This section describes a search for the thickness of a film with (100) faces that brings the density of states near the Fermi level of Ti2N (rutile) to 1.54 states/eV per atom, within a tolerance of 0.04 states/eV per atom. All runs used PBE in the unnamed code. Runs could be performed only at 5, 9.9, 14.9 and 19.8 Å.

At 9.9 Å, the first calculation yields 1.06 states/eV per atom. This lies below the target. To learn in which direction the value changes, a second run was made at 19.8 Å, giving 0.74 states/eV per atom. The last step went in the wrong direction, so the next run is on the other side, at 5 Å. It gives 1.52 states/eV per atom. That result lies within the tolerance, so the search stops after three runs.